Sr2MgNb2PbO9 (P-3m1): pressure needed for a given change in volume per atom

Goal: find the pressure at which the change in volume per atom of Sr2MgNb2PbO9 (P-3m1) reaches -8.35 %, within 0.40 %. Calculated with PBE in VASP 6.6.1. The available settings are 5, 10, 15 and 20 GPa. Nothing in between can be run.

Initial setting 20 GPa. Got -10.60 %.

Too low at the first run, which sat at the edge of the settings. So we can only go one way. The next run uses 10 GPa. Result: -6.10 %.

A line through the last two points hits the target near 15.0 GPa. Closest option is 15 GPa. Got -8.50 %.

This is within the tolerance of the target. The search ends.